Calculations with PBE, run in GPAW, are used to find the biaxial strain in the (001) plane that gives LaFePtGe2 (I-4m2) a volume per atom of 18.863 Å³ within 0.050 Å³. Only the settings -3, -1.5, 0, +1.5 and +3 % are available for runs.

Starting at 0 %, the result is 19.137 Å³.

The value obtained is too high. Physically, stretching a crystal usually gives it more volume. The search accordingly proceeds to −1.5 %, with a result of 18.884 Å³. This meets the target: at −1.5 %, the value is 18.884 Å³. In all, two runs were made.